Calculations with PBEsol, carried out in VASP 6.6.1, were used to determine the share of Cd replaced by Zn at which the bulk modulus of CdTe (zinc blende) equals 47.53 GPa within 0.50 GPa. Calculations are available only at the following settings: 0, 25, 50, 75 and 100 %.

A first calculation at 0 % gives 41.48 GPa.

A value that is too low at the outermost setting leaves only one direction open. This was the outcome of the first run, and the search continued with 50 %, which gave 45.80 GPa.

A linear estimate from the last two results places the target near 70 %. The closest setting, 75 %, gives 47.79 GPa.

With this result the target of 47.53 GPa is met within the tolerance, and the search ends.